The elastic constant C12 of crystals that contain gadolinium and a search for a target value

The question here is which of 8 crystals that contain gadolinium has an elastic constant C12 of 51.92 GPa, within 4.00 GPa. The elastic constant C12 is calculated one candidate at a time with MACE-MPA-0 in MACE. Earlier calculations give the formation energy for every candidate, as shown in the following table.

```json
[
  {"candidate": "Gd4BiSbO4", "structure": "P4/mmm", "formation energy (eV/atom)": -2.7593},
  {"candidate": "GdAlHg", "structure": "P6_3/mmc", "formation energy (eV/atom)": -0.4546},
  {"candidate": "GdRu3Si2", "structure": "P6/mmm", "formation energy (eV/atom)": -0.6758},
  {"candidate": "GdLuO3", "structure": "P3m1", "formation energy (eV/atom)": -3.6647},
  {"candidate": "GdScO3", "structure": "P3m1", "formation energy (eV/atom)": -3.5463},
  {"candidate": "GdScSi4", "structure": "I-4m2", "formation energy (eV/atom)": -0.4726},
  {"candidate": "GdTiO3", "structure": "cubic perovskite", "formation energy (eV/atom)": -3.1961},
  {"candidate": "GdSc2InO6", "structure": "P-3m1", "formation energy (eV/atom)": -3.0365}
]
```

Earlier results for crystals that contain gadolinium show that those with a higher formation energy mostly have a lower value of the elastic constant C12. This was used to guide the choice of candidates. The first calculation is for GdAlHg and gives 40.67 GPa. The value is too low. The next choice is therefore GdRu3Si2, which has a lower formation energy of -0.6758 eV/atom, and its result is 108.30 GPa. The last two results give a straight line. The target lies at a formation energy of about -0.4914 eV/atom. Of the candidates left, GdScSi4 is closest (-0.4726 eV/atom). It gives 65.94 GPa. At this point the search has to end. The results so far, read together with the rule we followed, point to a formation energy somewhere between -0.4726 eV/atom and -0.4546 eV/atom, but there is no candidate left to try in that interval. Of the three runs, the one for GdAlHg came nearest, giving 40.67 GPa.